Finding the pressure at which ZnTe (P6_3mc) reaches a chosen density

The aim here is to find the pressure at which the density of ZnTe (P6_3mc) reaches 5.83 g/cm³, within 0.02 g/cm³. This is done with calculations using PBEsol in ABINIT 10.8.3. No settings other than 0, 1, 2 and 4 GPa can be used in the calculations.

At 0 GPa, the first calculation gives 5.72 g/cm³.

Because pressure raises the density, and the value at this point is too low, it makes sense to move to 1 GPa. This run gave 5.84 g/cm³. The result is within the tolerance, so the search is complete after two runs.